**Finding the biaxial strain in the (001) plane that gives AlSb (zinc blende) a wanted mean nearest-neighbour distance**

The aim is to find the biaxial strain in the (001) plane at which AlSb (zinc blende) has a mean nearest-neighbour distance of 2.6161 Å, to within 0.0020 Å. Runs are made with LDA in VASP 6.6.1. Only the following settings can be run: -4.5, -3, -1.5 and 0 %.

Run 1 is at 0 %. It gives 2.6542 Å. So far the result is too high. From physics we know that stretching a crystal usually moves its atoms apart. Following that, the next run is at -3 %, which gives 2.6285 Å.

A straight line through the last two runs reaches the target at about -4.4 %. The nearest available setting is -4.5 %, which gives 2.6160 Å. With this, the target 2.6161 Å is met within the tolerance. The search is complete.